Calculations with PBEsol in the unnamed code were used to establish at which thickness of a film with (100) faces the density of states near the Fermi level of NbSiAs (P4/nmm) comes to 0.405 states/eV per atom, with a tolerance of 0.020 states/eV per atom. Runs can be carried out at 5.2, 7, 8.7 and 10.4 Å and at no other settings.

Starting at 7 Å gave 0.600 states/eV per atom. As the result lies above the target and the trend is not yet known, a second point was calculated at 8.7 Å, with the result 0.493 states/eV per atom. Since the target was approached but not reached, the setting was taken further to 10.4 Å, where 0.415 states/eV per atom was obtained. This is within the tolerance of the target, and the search was ended after three runs.